Finding the pressure at which CdSe (wurtzite) reaches a set mean nearest-neighbour distance

Target for CdSe (wurtzite): a mean nearest-neighbour distance of 2.57 Å, within 0.01 Å. I vary the pressure and calculate each setting with LDA in CP2K. I can only run the calculations at 0, 1, 2 and 3 GPa.

Run 1, at 0 GPa, gives 2.61 Å. Pressure usually brings the atoms closer together. With the current value too high, that points me to 2 GPa, and the run there gives 2.59 Å. Still short of the target in the same direction, so next is 3 GPa. Result: 2.57 Å. Close enough to 2.57 Å. I stop the search after three runs.

All runs described above are listed below in the order I made them.

```
pressure (GPa)  mean nearest-neighbour distance (Å)
0                                              2.61
2                                              2.59
3                                              2.57
```